Calculations with PBE, performed in VASP 6.6.1, are used to determine the biaxial strain in the (0001) plane at which the minimum optical phonon frequency of WC (WC type) equals 586.8 cm⁻¹ to within 1.0 cm⁻¹. Within this study, a crystal can be evaluated at -3, -2, -1 and 0 % only.

Starting at -3 %, one obtains 589.5 cm⁻¹. The initial calculation was made at an extreme setting and produced a value above the target. This leaves only settings on one side, and the search proceeds to -2 %, for which the result is 583.0 cm⁻¹. The search ends without a setting that satisfies the tolerance. Between the neighbouring settings -3 % and -2 % the result passes the target of 586.8 cm⁻¹, but neither is close enough. The best available is -3 %, at 589.5 cm⁻¹. Linear interpolation places the target at about -2.6 %.